Identification among crystals that contain zinc of a crystal with a given formation energy

The aim is to identify, among 13 crystals that contain zinc, one whose formation energy equals −0.4309 eV/atom within 0.1000 eV/atom. Each candidate is calculated separately in SIESTA 5.4.2 using PW91.

Earlier calculations provide the volume per atom for every candidate, as given in the following table.

```
candidate           volume per atom (Å³)
MgZnO2 (P3m1)                     12.306
ZnIn4CdSe8 (C2)                   28.867
CdZnS2 (P-3m1)                    18.979
Li5Zn2 (R-3m)                     15.745
ZnNiCuPd (F-43m)                  12.870
ZnIn2Se4 (Aem2)                   27.975
ZrTiZn2O6 (C2/m)                  12.817
Mg6ZnO7 (R-3m)                     9.804
Mg2ZnCdO4 (P4mm)                  11.014
ZnCu2SnSe2S2 (P-4)                22.261
Zn3P2 (Pn-3m)                     18.868
ZnCdTe2 (R3m)                     33.468
Mg2Zn2HgO5 (R3m)                  13.358
```

For crystals that contain zinc, previous results show a tendency for the formation energy to be higher where the volume per atom is larger. This is used to guide the search.

1. ZnIn2Se4 is taken as the starting candidate, and its formation energy is found to be −0.6152 eV/atom.
2. With the value too low, ZnIn4CdSe8 is chosen next for its larger volume per atom of 28.867 Å³. The calculation returns −0.6025 eV/atom.
3. Too low. The search turns to ZnCdTe2, whose volume per atom of 33.468 Å³ is larger, and finds −0.3664 eV/atom.

With this result inside the tolerance, the crystal sought has been found after three runs.